The aim is the strain along [1-100] under uniaxial stress at which Co3RuSi4 (R3) has a density of 7.344 g/cm³ (tolerance 0.007 g/cm³). Runs were done with PBEsol in VASP. The setting can only take the values -4.5, -3, -1.5 and 0 %.

First run, at 0 %: 7.210 g/cm³. Current result: too low. Stretching a crystal usually lowers its density, so the correction points one way, and −3 % is the next run. It gives 7.299 g/cm³.

The last two runs, joined by a straight line, reach the target at roughly −4.5 %. At −4.5 %, the nearest possible setting, the result is 7.343 g/cm³. This meets the target within the tolerance. Total: three runs.